The task is to find, among 12 crystals that contain caesium, one whose Debye temperature equals 177.4 K to within 4.0 K. Candidates are calculated one after another with r2SCAN, using GPAW. The candidates are listed below together with their mean atomic mass, which is known beforehand.

| candidate | structure | mean atomic mass (u) |
|---|---|---|
| Cs2AgBiBr6 | Fm-3m | 106.21 |
| Cs2NaInCl6 | Fm-3m | 61.63 |
| Cs2AlGaS4 | C2 | 61.35 |
| CsNa2Bi | Heusler | 96.97 |
| CsRbPtI6 | F-43m | 130.54 |
| CsGeCl3 | cubic perovskite | 62.38 |
| CsI | rock salt | 129.91 |
| CsAu | CsCl type | 164.94 |
| CsHgCl3 | cubic perovskite | 87.97 |
| Cs2AgAsBr6 | Fm-3m | 92.80 |
| CsPbI3 | Cmcm | 144.16 |
| CsRbCd2Br6 | Fm-3m | 92.26 |

Earlier results for crystals that contain caesium show that those with a higher mean atomic mass mostly have a lower Debye temperature, and this guides the choice among the candidates.

The first calculation, for CsI, yields 96.1 K. The result falls short of the target, and the search turns to a lower mean atomic mass. The choice is CsGeCl3, at 62.38 u, which yields 240.1 K. A linear estimate from the last two results gives a mean atomic mass of about 91.78 u. CsRbCd2Br6 is nearest among those left. Its mean atomic mass is 92.26 u, and it gives 179.4 K. That matches the target of 177.4 K, so this crystal is the one being looked for.